Setting the density of HfSiO4 (P-42_1m) by varying the pressure

The aim is the pressure at which HfSiO4 (P-42_1m) has a density of 7.575 g/cm³, to within 0.010 g/cm³. Calculations use r2SCAN in VASP. Runs are restricted to 0, 2.5, 5 and 10 GPa, and the search is confined to these settings.

Starting at 0 GPa, the result is 7.495 g/cm³. It is known that pressure raises the density. Because the current value is too low, the next run used 5 GPa and obtained 7.640 g/cm³. The last two runs, joined by a straight line, point to about 2.8 GPa. At 2.5 GPa, the nearest available setting, the result is 7.569 g/cm³. This is within the tolerance. The search is complete after three runs.